Goal: find which of 9 sheets that contain tellurium comes to a minimum direct gap of 1.308 eV, within 0.030 eV. I ran HSE06+D3 in VASP 6.6.1, one candidate after another.

For each candidate, the mean nearest-neighbour distance from earlier calculations is as follows.

```
candidate                  form  mean nearest-neighbour distance (Å)
As2Te2S    parallel, Te over Te                                 2.73
Sn4TeS7            single layer                                 2.59
Sb2Te2Se               2 layers                                 2.90
SiSbTe3                4 layers                                 2.58
Bi2Te3                 2 layers                                 3.08
InGeTe3                2 layers                                 2.62
GeSbTe3            single layer                                 2.65
YSiTe3             single layer                                 2.59
ScSiTe3                2 layers                                 2.55
```

Among sheets that contain tellurium, a larger mean nearest-neighbour distance has mostly gone with a smaller minimum direct gap in earlier results, so I let that guide which candidate to try.

I began with GeSbTe3 and got 1.694 eV. Too high. I moved to As2Te2S, whose mean nearest-neighbour distance is larger at 2.73 Å, and got 1.322 eV. This crystal fits the target within the tolerance, and I stopped the search after two runs.